Among 14 crystals of four elements, one is sought whose Debye temperature equals 540 K to within 10 K. Candidates are calculated in turn with PBEsol, using the unnamed code. Listed below is the mean nearest-neighbour distance of each candidate, as found in earlier calculations.

```
candidate            mean nearest-neighbour distance (Å)
ZrTiNi2Ge2 (P-4m2)                                2.4623
TaNbAg2O6 (R3)                                    2.0166
Zr3Mo3C2N4 (P-3m1)                                2.2278
Sc4Pd3PtSb4 (P-43m)                               2.7208
HfTaNb2N4 (P-6m2)                                 2.1926
BaSrZr2O6 (Fm-3m)                                 2.2502
Al2Ga4P3N3 (C222)                                 2.0492
Zn4SiSnO8 (F-43m)                                 1.8813
CdAg2SnTe4 (I-42m)                                2.7522
Nb2CoNi2Si4 (P3m1)                                2.3464
Ti4PdPt3Ge4 (P-43m)                               2.5528
AlInAsP (Pmm2)                                    2.4501
Zr3Al3PdIr2 (P-62m)                               2.6565
MgZn5Se2S4 (P3m1)                                 2.3443
```

Earlier results for crystals of four elements show that those with a larger mean nearest-neighbour distance mostly have a lower Debye temperature. This guides the choice of candidates.

The first calculation concerns Ti4PdPt3Ge4, and the result is 331 K.

Since the value is too low, Al2Ga4P3N3 is calculated next, its mean nearest-neighbour distance (2.0492 Å) being smaller. The result is 536 K.

Its value lies within the tolerance, and this crystal is accordingly the one that was sought. The search required two runs.